**Searching among films that contain potassium for a wanted ionisation energy**

Among 10 films that contain potassium, we look for one with an ionisation energy of 5.7 eV, to within 0.2 eV. Calculations use PBE in Quantum ESPRESSO 7.5, one candidate per run.

We start from the band gap of each candidate, known from earlier calculations:

```
candidate       crystal structure                    film  band gap (eV)
CsKF2(110)                 P4/mmm                   8.8 Å            4.4
K2PtF6(10-10)               P-3m1                  10.2 Å            2.5
RbKGeF6(11-20)               P3m1                   8.8 Å            5.3
KClO4(001)                      –   7 Å, O at the surface            5.5
CsKO(11-20)                     –   8 Å, K at the surface            0.4
KLaPdO3(100)                 C2/m                   6.5 Å            0.4
CsKBr2(11-20)                R-3m                   5.0 Å            4.1
KAlBrF3(100)                    –  7 Å, Br at the surface            4.4
KNaGeF6(110)                F-43m                  11.7 Å            5.3
KI(110)                 CsCl type                   6.1 Å            3.1
```

We choose candidates with one rule in mind: in earlier results for films that contain potassium, those with a larger band gap mostly had a higher ionisation energy.

We start with CsKO(11-20). Its ionisation energy comes out as 1.9 eV. That's too low, so next is a crystal with a larger band gap: CsKBr2(11-20), at 4.1 eV. It gives 5.7 eV. The result is close enough to 5.7 eV, so we have found the crystal we were after.